Target: an effective electron mass of 0.24 mₑ, within 0.03 mₑ, among 15 crystals that contain tellurium. Candidates are run one by one with r2SCAN+D3(BJ) in VASP 6.6.1.

The table lists the minimum direct gap of every candidate, taken from earlier calculations.

| candidate | structure | minimum direct gap (eV) |
|---|---|---|
| TeI | C2/m | 1.17 |
| Bi3SbTe4Se2 | Pm | 0.44 |
| As2Te2Se | R-3m | 0.65 |
| Bi3SbTeSe3S2 | Cm | 0.52 |
| W2TeS3 | C2/m | 1.48 |
| Ga4TeSe3 | Cm | 1.13 |
| TeI4 | I4_1/amd | 1.84 |
| GaTe | R3m | 1.10 |
| WMoTeSe3 | P3m1 | 0.85 |
| In2TeSe | P-3m1 | 0.63 |
| GaInTeSe | P6_3mc | 0.39 |
| TeI2 | rutile | 1.03 |
| In8Te2Se3S3 | Cm | 0.83 |
| TeH2O3 | P1 | 4.22 |
| Al8Te3Se3S2 | Pm | 1.26 |

The choice is guided by earlier results for crystals that contain tellurium: where the minimum direct gap is larger, the effective electron mass is mostly larger as well. First: W2TeS3, with an effective electron mass of 0.56 mₑ. Above the target. A smaller minimum direct gap is tried with Bi3SbTeSe3S2 (0.52 eV), which gives 0.24 mₑ. This crystal is the one looked for, found after two runs.